### The density of CdTe (rock salt) as a function of biaxial strain in the (001) plane, and where it hits the target

We look for the biaxial strain in the (001) plane that brings the density of CdTe (rock salt) to 7.39 g/cm³, within 0.01 g/cm³, calculating each setting with PBEsol in GPAW 26.7.0. We can only run the calculations at -0.5, 0, +0.5 and +1 %.

The search opens with a run at 0 %, which gives 7.44 g/cm³. Our value is too high, and stretching a crystal usually lowers its density. The search therefore moves to +1 %, where we get 7.34 g/cm³.

A linear estimate based on the last two runs gives +0.50 %. Next is +0.5 %, the closest available setting, with a result of 7.39 g/cm³. The result matches the target within the tolerance, so we stop here.